# Finding the shear strain between [11-20] and [0001] that gives BN (wurtzite) the wanted basal-plane lattice thermal conductivity at 300 K

I looked for the shear strain between [11-20] and [0001] at which BN (wurtzite) has a basal-plane lattice thermal conductivity at 300 K of 680.54 W/(m K), allowing 0.60 W/(m K) either way, using PET-OMAD-S in UPET. Only the settings 0, +0.75, +1.5 and +2.25 % can be run, and no values in between.

The first run, at 0 %, gave 690.60 W/(m K). With the extreme setting of the first run giving too high a result, every remaining candidate lay on a single side of it. Of these, +1.5 % was tried next, and the calculation returned 680.24 W/(m K). As this is within the tolerance, no further runs were needed. The search took two runs in total. If one interpolates between the runs, a value of exactly 680.54 W/(m K) corresponds to about +1.457 %.